This part of the data set asks which of 11 films with (100) faces that contain antimony has a surface energy of 0.466 J/m², within 0.030 J/m². The surface energy is calculated for one candidate at a time with PBEsol in GPAW 26.7.0. Earlier calculations give the mean nearest-neighbour distance for every candidate, as shown in the following table.

<table>
<tr><th>candidate</th><th>crystal structure</th><th>film</th><th>mean nearest-neighbour distance (Å)</th></tr>
<tr><td>GaSb(100)</td><td>I-4m2</td><td>16.3 Å</td><td>2.797</td></tr>
<tr><td>Ga3SbAs2(100)</td><td>I-4m2</td><td>8.2 Å</td><td>2.487</td></tr>
<tr><td>Ca2Sb(100)</td><td>I4/mmm</td><td>4.7 Å</td><td>3.091</td></tr>
<tr><td>Ga5SbAs4(100)</td><td>Imm2</td><td>8.2 Å</td><td>2.470</td></tr>
<tr><td>GaNi2Sb(100)</td><td>Pmn2_1</td><td>3.7 Å</td><td>2.392</td></tr>
<tr><td>Ge2Sb2Te5(100)</td><td>P-1</td><td>10.2 Å</td><td>2.791</td></tr>
<tr><td>GaIn4Sb5(100)</td><td>Imm2</td><td>9.1 Å</td><td>2.742</td></tr>
<tr><td>Mn2Sb(100)</td><td>P4/nmm</td><td>3.9 Å</td><td>2.623</td></tr>
<tr><td>Ga3Sb2As(100)</td><td>Imm2</td><td>6.3 Å</td><td>2.527</td></tr>
<tr><td>Al4GaSb5(100)</td><td>Imm2</td><td>8.7 Å</td><td>2.649</td></tr>
<tr><td>In3SbAsP(100)</td><td>Imm2</td><td>6.5 Å</td><td>2.624</td></tr>
</table>

Among films with (100) faces that contain antimony, earlier results suggest that the surface energy mostly falls as the mean nearest-neighbour distance rises. The search uses this to choose the next candidate.

The search begins with GaNi2Sb(100), which gives 1.242 J/m². That is above the target. The next candidate therefore has a larger mean nearest-neighbour distance: GaSb(100), at 2.797 Å, which gives 0.482 J/m². This crystal fits the search, and no further candidates are needed.